Selecting by density among crystals of space group P-3m1

In this section I look among 11 crystals of space group P-3m1 for one whose density is 2.8 g/cm³, to within 0.2 g/cm³. Each candidate was calculated in turn with PBE, using the unnamed code. The following table shows the mean atomic mass for each candidate, known in advance.

```
candidate  mean atomic mass (u)
Ca2Sn2N                      66
Mg5Te3                       63
In3Cd3O2                     89
K2PtC2                       59
Pd3S2                        77
Al3Co2Ru                     50
ZrIn2Te2                    115
Al                           27
Hf2WS2                      121
Si                           28
Ir3Ru2                      156
```

For crystals of space group P-3m1, previous results indicate that the density is mostly higher when the mean atomic mass is higher. This tells me which candidate to take next. The first candidate is In3Cd3O2, with a density of 7.3 g/cm³. Since the value exceeds the target, the next candidate should have a lower mean atomic mass. I chose Al3Co2Ru (50 u) and obtained 6.7 g/cm³. As the value is too high, I went on to Al, whose mean atomic mass of 27 u is lower. The calculation gives 2.7 g/cm³. The search is over: this is the crystal that meets the target of 2.8 g/cm³.